The strain along [110] under uniaxial stress at which the volume per atom of Mg3ZnO4 (Pm-3m) reaches 9.83 Å³, within 0.01 Å³, is determined from calculations with PBE+U in Quantum ESPRESSO 7.5. Runs can be carried out at -0.5, 0, +0.5 and +1 % and at no other settings.

The first calculation, at 0 %, gives 9.77 Å³. It is known that stretching a crystal usually gives it more volume. With the value so far too low, +1 % was therefore calculated next, giving 9.83 Å³. The result therefore agrees with the target of 9.83 Å³ within the tolerance, so no further runs were made. In total, two runs were required.